## Locating a crystal with a chosen minimum direct gap among crystals of space group R3m

Which of 8 crystals of space group R3m has a minimum direct gap of 2.764 eV, within 0.100 eV? We answer this by calculating one candidate at a time with r2SCAN0 in VASP 6.6.1. The crystal structures had been relaxed with PBEsol before these calculations. Each candidate is listed below with its mean atomic mass, which is known in advance.

| candidate | mean atomic mass (u) |
|---|---|
| CdHg4Te5 | 155.28 |
| In2AsP | 83.88 |
| AgNO3 | 33.97 |
| Ga2AsP | 61.34 |
| TiSiC2 | 24.99 |
| MgAlInO4 | 32.87 |
| AgAsO3 | 46.16 |
| AgPO3 | 37.37 |

Among crystals of space group R3m, a higher mean atomic mass mostly goes with a smaller minimum direct gap, as earlier results show. We use this to choose which candidate to calculate. We start with TiSiC2 and obtain a minimum direct gap of 3.111 eV. The result is above the target. We therefore choose a candidate with a higher mean atomic mass, namely AgNO3 (33.97 u), and obtain 5.019 eV. AgNO3 does not follow the rule of thumb: its result lies further from the target. This shows that the mean atomic mass is not all that matters. The search continues. We are above the target and go to a higher mean atomic mass: the calculation for In2AsP, with a mean atomic mass of 83.88 u, yields 1.693 eV. The last two results, on a straight line, point to a mean atomic mass of roughly 67.81 u. Among those left, Ga2AsP is closest (61.34 u). Result: 2.790 eV. The search is complete: this is the crystal we were after, found after four runs.